The aim is to find the pressure at which HgPbTeSe (P4/mmm) has a Fermi velocity of 7.0 ×10⁵ m/s, to within 0.1 ×10⁵ m/s. Calculations use PBEsol in VASP 6.6.1. The available runs cover 0, 2, 4 and 6 GPa and no other settings.

We start at 4 GPa and obtain 7.4 ×10⁵ m/s.
The first value is too high, and one point gives no direction. The run at 2 GPa returns 7.0 ×10⁵ m/s.
This is within the tolerance, so the search stops here.